**Volume per atom of ZnSi2GeN4 (I-4) as a function of pressure**

For ZnSi2GeN4 (I-4), the pressure is varied until the volume per atom lies within 0.020 Å³ of 11.355 Å³. The volume per atom at each setting is calculated with PBE in CP2K 2026.2. Runs are available only at 0, 1.5, 3 and 6 GPa.

A first calculation at 1.5 GPa yields 11.465 Å³.

Because pressure lowers the volume per atom, a value that is too high calls for a move toward 3 GPa. That run gives 11.364 Å³.

This is within the tolerance, and the search ends.